This section determines the strain along [001] under uniaxial stress at which the transverse strain of La2Y2N3F3 (Pm) reaches -0.33 %, within 0.06 %. The answer is obtained from PBE calculations in VASP 6.6.1. The available runs are restricted to the settings -1.6, -0.8, +0.8 and +1.6 %.

The first run, at -0.8 %, gives 0.33 %. It is known that a crystal that is stretched in one direction usually shrinks across it. With the present value too high, the appropriate next setting is +0.8 %, and it gives -0.32 %. This meets the target within the tolerance, and the search is concluded.